I looked for the strain along [0001] under uniaxial stress at which the density of BaTiNi2Sb2 (R3m) comes to 6.856 g/cm³, within 0.007 g/cm³, using PBEsol in VASP 6.6.1. The available settings for runs are -2, -1, 0, +1 and +2 %, and no others.

At 0 %, the first run gives 6.892 g/cm³. The value so far is too high. Since stretching a crystal usually lowers its density, the next run was +1 %, which gave 6.857 g/cm³. The result is within the tolerance. The search is finished after two runs.